Which of 11 crystals that contain aluminium reaches a Debye temperature of 574.13 K, within 10.00 K? Candidates are calculated one after another with PET-OMAD-S in UPET. The table lists the volume per atom of every candidate, taken from earlier calculations.

```
candidate    structure  volume per atom (Å³)
LuAl2InAs4      P4/mmm                20.603
Sc6AlGaN8           C2                10.607
Al2Ga2Sb3As         Pm                27.185
Al3InAs4            Pm                24.110
Al2InSbP2         P3m1                24.369
AlCo             P2_13                11.713
AlIn3P4          P-43m                24.049
Al7InSb7As          Cm                28.882
AlIn2Sb3          P3m1                32.664
Al2InN3          I-4m2                11.995
Al3In2Sb2N3         Cm                18.360
```

Earlier results for crystals that contain aluminium show that those with a larger volume per atom mostly have a lower Debye temperature. This guides the choice of the next candidate.

Sc6AlGaN8 is calculated first and gives 823.22 K. To bring the value down, LuAl2InAs4 (volume per atom 20.603 Å³, so larger) is tried: 249.19 K. AlCo follows, chosen for its smaller volume per atom of 11.713 Å³. Result: 521.70 K. The search rule, applied to the data collected, narrows the required volume per atom to between 10.607 Å³ and 11.713 Å³. None of the candidates still untested lies inside these limits. AlCo came closest, with 521.70 K. The search is therefore stopped without a crystal that meets the target of 574.13 K.